# On the thickness of a film with (001) faces at which ZnS (P4_2/mnm) attains a set band gap

Target: a band gap of 2.460 eV for ZnS (P4_2/mnm), within 0.020 eV, reached by adjusting the thickness of a film with (001) faces. Each run is a PBE+D3(BJ) calculation in Quantum ESPRESSO 7.5. Structures were relaxed beforehand with r2SCAN, not with the method used here. Runs can be performed at the following settings only: 3.8, 7.6, 11.4 and 15.2 Å.

A first run at 15.2 Å gives 2.403 eV.

An extreme setting was used first and produced a result below the target. Only one side of the range is left to search. 11.4 Å gave 2.455 eV.

With this, the target of 2.460 eV is matched within the tolerance. The search ends here.